Among 11 crystals of space group P2/m, one with a lattice parameter b of 3.747 Å, within 0.050 Å, is sought. Candidates are calculated one at a time with LDA in GPAW 26.7.0. Already available for each candidate is its mean atomic mass, as follows.

```
candidate	mean atomic mass (u)
TaNbMo2	116.4
TiW3	149.8
TaNbN2	75.5
CoPtMo2Si8	55.9
AgMo3	98.9
ScCdS2Cl	51.4
NaSbTeSe	87.8
ScAgI4	110.1
InCdS2Cl	65.4
SnSeS	76.6
NbCrC	52.3
```

For crystals of space group P2/m, earlier results show that the lattice parameter b is mostly larger when the mean atomic mass is higher, so the next candidate is chosen with that in mind.

1. Calculated first, ScAgI4 gives a lattice parameter b of 4.075 Å.
2. Too high, so the search moves to a lower mean atomic mass. NaSbTeSe, at 87.8 u, gives 4.189 Å.
3. The result for NaSbTeSe moved away from the target, against the rule of thumb, so mean atomic mass is not all that counts. The search goes on. Since the value is too high, InCdS2Cl follows, with its lower mean atomic mass of 65.4 u. The result is 3.656 Å.
4. A linear estimate puts the target near a mean atomic mass of 69.2 u, so TaNbN2, the nearest remaining at 75.5 u, comes next. The result is 3.067 Å.
5. Contrary to the rule of thumb, TaNbN2 lands further from the target. Mean atomic mass alone does not decide the outcome, and the search continues. Since the value is too low, SnSeS follows, with its higher mean atomic mass of 76.6 u. The result is 3.714 Å.

This crystal is the one that was looked for, so the search ends here.